Which of these 10 crystals that contain potassium has a band gap of 2.1 eV, within 0.1 eV? The band gap is calculated for one candidate at a time with PBE in FLEUR MaX-R8.1. All structures had been relaxed with r2SCAN before these calculations.

The mean atomic mass of every candidate is already known and listed below.

| candidate | structure | mean atomic mass (u) |
|---|---|---|
| K2Te | antifluorite | 68.6 |
| Rb2KBi | F-43m | 104.8 |
| KNbSe3 | R3m | 73.8 |
| K2Se | antifluorite | 52.4 |
| KSrCl3 | P4/mbm | 46.6 |
| KIn2SbC | P4mm | 80.5 |
| K2PbPBr | Cmmm | 79.3 |
| KAg3Se2 | C2/m | 86.8 |
| K2S | antifluorite | 36.8 |
| KNbO3 | cubic perovskite | 36.0 |

The choice is guided by earlier results for crystals that contain potassium. There, crystals with a higher mean atomic mass mostly had a smaller band gap. We start with KSrCl3 and get 4.8 eV. The last result sits above the target. Next comes KAg3Se2, with its higher mean atomic mass of 86.8 u, and it gives 0.0 eV. The linear estimate is a mean atomic mass of about 69.2 u. K2Te, whose mean atomic mass is 68.6 u, comes nearest and gives 2.2 eV. This crystal meets the target, and we stop.